This workflow looks for the biaxial strain in the (100) plane that brings the volume per atom of Nb3V2N5 (Amm2) to 10.14 Å³, allowing a deviation of 0.03 Å³, and answers the question with PET-OMat-S calculations in UPET. Runs are possible only at the following settings: -1, 0, +1 and +2 %.

The initial run is made at +2 % and returns 10.49 Å³. The value obtained so far is too high. Because stretching a crystal usually gives it more volume, the search moves to +1 %, which gives 10.32 Å³. The linear estimate from the last two runs is about -0.1 %. Taking the nearest available setting, 0 %, the calculation gives 10.16 Å³. The value is close enough to the target, and the workflow ends the search at this point.